The aim is to find the biaxial strain in the (100) plane that brings the volume per atom of TiSi (Pnma) to 14.838 Å³, within a tolerance of 0.020 Å³. The calculations are carried out with SCAN in VASP 6.6.1. It should be recorded that runs were possible at -0.8, 0, +0.8 and +1.6 % and at no other settings.

The first run, at -0.8 %, gave 14.528 Å³. Given that stretching a crystal usually gives it more volume, a value that is too low indicates on which side the next setting should lie. Accordingly, 0 % was chosen and gave 14.678 Å³. A straight line through the last two runs reaches the target at about +0.85 %. The nearest available setting, +0.8 %, gave 14.829 Å³. The target is thus met within the tolerance, and the search concludes.

The runs described above are listed below in the order in which they were carried out.

<table>
<tr><th>strain (%)</th><th>volume per atom (Å³)</th></tr>
<tr><td>-0.8</td><td>14.528</td></tr>
<tr><td>0</td><td>14.678</td></tr>
<tr><td>0.8</td><td>14.829</td></tr>
</table>